The share of Ga replaced by Al at which the density of GaSb (zinc blende) reaches 4.967 g/cm³, within 0.060 g/cm³, was determined from PBE calculations performed with CP2K 2026.2. Only the settings 0, 25, 50, 75 and 100 % could be sampled in the calculations.

The first calculation, performed at 50 %, yielded 4.667 g/cm³. The value was too low. To establish the direction of the change, a further run was carried out at 100 %, which gave 4.077 g/cm³. A straight line through the last two runs reaches the target at about 25 %. The nearest available setting, 25 %, gave 4.963 g/cm³. The target of 4.967 g/cm³ is thus met within the tolerance, and the search was concluded after three runs.